**Screening of crystals that contain antimony for a target longitudinal speed of sound**

This record covers a search among 14 crystals that contain antimony for a longitudinal speed of sound of 7.001 km/s within 0.100 km/s. The longitudinal speed of sound of each candidate was calculated individually, using PET-MAD-S 1.6 in UPET.

Previously calculated mean nearest-neighbour distances of the candidates are listed below.

| candidate | mean nearest-neighbour distance (Å) |
|---|---|
| GaInTlSb3 (Imm2) | 2.770 |
| GaInSb2 (Ima2) | 2.707 |
| Al4SbAsP2 (Amm2) | 2.435 |
| Al4Sb2AsP (P-42m) | 2.495 |
| Sb2Te2S (P2_1/m) | 2.774 |
| Zn3Sb2S2Cl8 (C2/m) | 2.458 |
| Al5InSb5As (Pm) | 2.615 |
| AlGaIn4Sb6 (P3m1) | 2.744 |
| Al3Ga4InSb8 (R3m) | 2.673 |
| Tl2BiSbTe4 (C2/m) | 3.191 |
| B4SbAs3 (P-43m) | 2.113 |
| Ga4Sb3P (P-43m) | 2.513 |
| Ga2InSb3 (Imm2) | 2.682 |
| AlGa3Sb2As2 (Amm2) | 2.529 |

Earlier results for crystals that contain antimony showed that those with a larger mean nearest-neighbour distance mostly had a lower longitudinal speed of sound. This trend was used to choose the next candidate.

Zn3Sb2S2Cl8 was calculated first. Its longitudinal speed of sound came out at 3.472 km/s.

To bring the value up, a smaller mean nearest-neighbour distance was needed. B4SbAs3, at 2.113 Å, was calculated and returned 6.995 km/s.

The requirement was met, and no further crystals were examined.